At which biaxial strain in the (100) plane does the minimum direct gap of SiGeO4 (Cm) come to 4.27 eV, within 0.01 eV? I settle this with PBEsol calculations in CP2K 2026.2. The geometries had been relaxed with PBE before I ran these calculations. My calculations are restricted to the settings -3, -2, -1 and 0 %, so I cannot evaluate any value in between.

Run 1 is at 0 %. It gives 4.24 eV. The first run, at the extreme end of the available settings, gave a result that was too low, so only the settings on one side of it remain. I continue with -2 %, which gives 4.30 eV. From a straight line through the last two results, I expect the target near -1.0 %. At -1 %, the nearest setting I can use, the result is 4.27 eV. This meets the target of 4.27 eV: at -1 %, the value is 4.27 eV. The search took three runs.